Goal: the share of As replaced by Sb at which AlAs (rock salt) has a density of 5.013 g/cm³, within 0.030 g/cm³. Calculations with LDA in CP2K. Settings other than 0, 25, 50, 75 and 100 % cannot be run.

Beginning at 0 %: 4.775 g/cm³. Value too low at the extreme setting of the first run. That leaves settings on one side only. Next: 25 %, giving 4.952 g/cm³. The last step helped but fell short, so 50 % is next, giving 5.126 g/cm³. 25 % and 50 % are neighbouring settings, and the target of 5.013 g/cm³ falls between their results, yet neither result is within tolerance. The search ends without a match. The closest result is 4.952 g/cm³, for 25 %. Linear interpolation puts the target at about 34 %.

All runs above are tabulated here in order of execution.

```
share replaced (%)  density (g/cm³)
0                             4.775
25                            4.952
50                            5.126
```